# Search for the biaxial strain in the (001) plane that gives Sc3Co2Ge3 (Cmcm) the wanted strain normal to the plane

At which biaxial strain in the (001) plane does the strain normal to the plane of Sc3Co2Ge3 (Cmcm) reach 1.91 %, within 0.20 %? This was determined with MACE-MPA-0 calculations in MACE. Runs are restricted to -2, -1, +1 and +2 %.

The search begins at −1 %, where the result is 0.93 %.

It is known that a crystal that is stretched in a plane usually gets thinner across it. With the current value too low, −2 % is chosen next and yields 1.91 %.

With this value inside the tolerance, the search is complete.